The question here is at which share of Nb replaced by Ta the density of NbP (I4_1md) reaches 11.34 g/cm³, within 0.20 g/cm³, and we answer it with PBEsol calculations in VASP. Keep in mind, though, that runs are possible at 0, 25, 50, 75 and 100 % and nowhere in between.

Our opening run at 25 % yields 7.81 g/cm³. We're too low, and we need a second point to see the trend, so we run at 50 %. The result is 8.99 g/cm³. From the last two runs, a straight line suggests about 100 %. So 100 % is next, being the nearest we have, and it comes out at 11.38 g/cm³. That is within the tolerance of the target, so the search stops here.